# Effective hole mass among crystals that contain yttrium

Out of 12 crystals that contain yttrium, which one has an effective hole mass of 1.98 mₑ (within 0.08 mₑ)? To find out, we calculated the effective hole mass for the candidates one after the other, using mBJ in VASP 6.6.1. All crystal structures come from an earlier relaxation with r2SCAN.

Earlier calculations give us the band gap of each candidate, listed in the following table.

| candidate | band gap (eV) |
|---|---|
| Y2ScGaN4 (R-3m) | 1.516 |
| NaLiY2Te4 (Cm) | 1.304 |
| YHfNO2 (Pmma) | 1.826 |
| LuYTaNbO8 (P2) | 4.331 |
| Y2AlN3 (Immm) | 1.549 |
| YInCd2O5 (P6_3/mmc) | 2.695 |
| Y3Sc3Ta2O14 (C2) | 4.698 |
| LaYTaNbO8 (P2) | 4.255 |
| LuYSi2O7 (C2/m) | 6.882 |
| Y2TaNbO8 (P2) | 4.339 |
| YAl2BiO6 (P-3m1) | 3.224 |
| Y2AlIn3N6 (Cm) | 1.430 |

To pick candidates, we used a trend from earlier results for crystals that contain yttrium. There, a larger band gap mostly comes with a larger effective hole mass.

We started with Y2AlN3, which gives 0.52 mₑ.

This is too low, so next we tried a crystal with a larger band gap: LaYTaNbO8, whose band gap is 4.255 eV. It gives 2.61 mₑ.

Drawing a straight line through the two latest results, we expect the target near a band gap of 3.439 eV. The closest remaining candidate is YAl2BiO6 at 3.224 eV, which gives 1.92 mₑ.

This crystal fits the target of 1.98 mₑ, and the search ends after three runs.